To determine the biaxial strain in the (0001) plane at which Ga2SbAs (R3m) attains a mean nearest-neighbour distance of 2.529 Å, within 0.001 Å, a series of PET-OMat-S calculations was carried out in UPET. Calculations are available only at -2.25, -1.5, -0.75 and 0 %, so the search is confined to these settings.

The first calculation, at 0 %, gives 2.544 Å. It is known that stretching a crystal usually moves its atoms apart. As the result so far was too high, the search continued with −0.75 %, yielding 2.538 Å. A further step in the same direction, to −2.25 %, yields 2.524 Å. A linear estimate based on the two most recent runs places the target near −1.71 %, so the next calculation is made at −1.5 %, the closest available setting. It yields 2.531 Å. The search ended without a suitable setting. The target of 2.529 Å lies between the results for the neighbouring settings −2.25 % and −1.5 %, but neither comes within the tolerance. The closer of the two is −1.5 %, with 2.531 Å, and a straight line between the two results reaches the target at about −1.71 %.